We have 13 crystals that contain scandium, and we want the one whose maximum zone-centre phonon frequency without LO shift comes to 203 cm⁻¹, give or take 20 cm⁻¹. Each candidate gets its own PET-OMAD-S calculation in UPET 0.3.1. Each candidate's bulk modulus is already known from earlier calculations, and the table collects them:

| candidate | bulk modulus (GPa) |
|---|---|
| YSc4N5 (C2/m) | 190.5 |
| ScNbGe4 (F222) | 113.5 |
| Sc4AlN5 (C2/m) | 208.8 |
| YSc3As4 (R-3m) | 83.0 |
| YSc3P4 (R-3m) | 91.1 |
| ScPt2 (cubic Laves) | 187.3 |
| ScVO4 (Cmcm) | 83.8 |
| YSc6InN8 (C2/m) | 192.2 |
| ScGaInN3 (P-3m1) | 189.3 |
| LuScBiSb (R3m) | 55.7 |
| Sc3Al2N5 (Immm) | 217.6 |
| Sc2AlGaN4 (P2/m) | 225.0 |
| Sc2AlGa (P4/mmm) | 77.5 |

Among crystals that contain scandium, earlier results show that a higher bulk modulus mostly comes with a higher maximum zone-centre phonon frequency without LO shift. This guides which candidate we try next.

1. We begin with ScPt2. The calculation gives 274 cm⁻¹.
2. The result exceeds the target. The next choice, ScNbGe4, has a lower bulk modulus of 113.5 GPa and gives 311 cm⁻¹.
3. With ScNbGe4 we actually got further from the target, which the rule of thumb didn't predict. Clearly the bulk modulus doesn't decide everything. We are above the target. We pick a crystal with a lower bulk modulus. That is YSc3As4, with 83.0 GPa, and it gives 278 cm⁻¹.
4. Too high. LuScBiSb, whose bulk modulus is 55.7 GPa, is lower in bulk modulus and gives 216 cm⁻¹.

This is the crystal we were looking for, so the search ends here.